## Screening crystals of space group I4/mmm by maximum zone-centre phonon frequency without LO shift

Which of 9 crystals of space group I4/mmm has a maximum zone-centre phonon frequency without LO shift of 248.7 cm⁻¹, within 10.0 cm⁻¹? The maximum zone-centre phonon frequency without LO shift is calculated one candidate at a time with SevenNet-l3i5 in SevenNet 0.13.0. The candidates and their known mean atomic mass are listed here.

```
candidate   mean atomic mass (u)
Cr2Al                      43.66
Al4CoNi2Pt                 59.92
Zr2N2O                     45.29
Ge2SnS3                    60.02
Cr2Ga                      57.91
Ba5Se4O                   101.85
Pb4Sb2O                   155.47
Mg4Sb2O                    50.96
Cr2In                      72.94
```

Among crystals of space group I4/mmm, earlier results link a higher mean atomic mass to a lower maximum zone-centre phonon frequency without LO shift in most cases. We use this to choose.

The first candidate is Al4CoNi2Pt. Its maximum zone-centre phonon frequency without LO shift comes out at 361.9 cm⁻¹.

The result exceeds the target. We move to Cr2In, with a higher mean atomic mass of 72.94 u, and get 249.0 cm⁻¹.

This is the crystal sought. The search ends after two runs.